### Finding a match for a specified minimum direct gap among films with (11-20) faces that contain sulfur

We searched among 8 films with (11-20) faces that contain sulfur for one with a minimum direct gap of 2.427 eV, within 0.030 eV, calculating the minimum direct gap with AM05 in SIESTA for one candidate at a time.

The following table gives, for each candidate, the mean nearest-neighbour distance known from earlier calculations.

```
candidate,crystal structure,film,mean nearest-neighbour distance (Å)
KYS2(11-20),R-3m,6.1 Å,2.76
ZnHgS2(11-20),R3m,5.9 Å,2.35
Cd3Hg3Te2S4(11-20),–,"7 Å, S at the surface",2.64
NaBiSeS(11-20),R3m,8.2 Å,2.69
Hg2TeS(11-20),R3m,4.4 Å,2.56
ZnCd2SeS2(11-20),P3m1,4.1 Å,2.39
Zn3Cd2S5(11-20),R3m,7.8 Å,2.34
Cd2SeS(11-20),P3m1,6.3 Å,2.53
```

The choice of candidates was guided by earlier results for films with (11-20) faces that contain sulfur, in which a larger mean nearest-neighbour distance mostly goes together with a smaller minimum direct gap.

The search started with KYS2(11-20), whose minimum direct gap comes out as 1.702 eV.

This is below the target, so we turned to a crystal with a smaller mean nearest-neighbour distance, namely Hg2TeS(11-20) (2.56 Å), which gives 1.741 eV.

As the value lies below the target, the search continued with ZnHgS2(11-20), which has a smaller mean nearest-neighbour distance of 2.35 Å and gives 1.885 eV.

The value falls short of the target, and we therefore selected Zn3Cd2S5(11-20), whose mean nearest-neighbour distance of 2.34 Å is smaller. Its calculation gives 2.436 eV.

This candidate is accordingly the crystal in question, which brought the search to an end.